Calculations with PET-OMat-S in UPET 0.3.1 are used to find the share of Si replaced by As at which the lattice parameter c of Si7Ge3 (Imm2) equals 5.543 Å to within 0.002 Å. Within this work, runs are possible at 0, 2.86, 7.14 and 14.29 % and at no other settings.

First, 0 % is tried, giving 5.537 Å.

Because the opening run already used the outermost setting and came out too low, the search could move in one direction only. The next run used 2.86 %, with the result 5.542 Å.

With this value inside the tolerance, the search is complete after two runs.